For SnSe (zinc blende), we vary the pressure until the volume per atom matches 38.38 Å³ to within 0.10 Å³, calculated with PBE in the unnamed plane-wave code. Only the settings -2, -1, 0, 0.3, 0.7, 3, 5 and 10 GPa are admissible for the calculations.

The first run, at 0.7 GPa, gives 38.08 Å³. 0 GPa is chosen next because the value is too low and pressure lowers the volume per atom. This run gives 38.93 Å³. The last two results, joined by a straight line, meet the target at roughly 0.45 GPa. At 0.3 GPa, the nearest setting, the calculation yields 38.56 Å³. The target of 38.38 Å³ is bracketed by the neighbouring settings 0.3 GPa and 0.7 GPa, and no setting lies in between. Of the two, 0.3 GPa comes closer with 38.56 Å³, still outside the tolerance. Linear interpolation suggests about 0.45 GPa.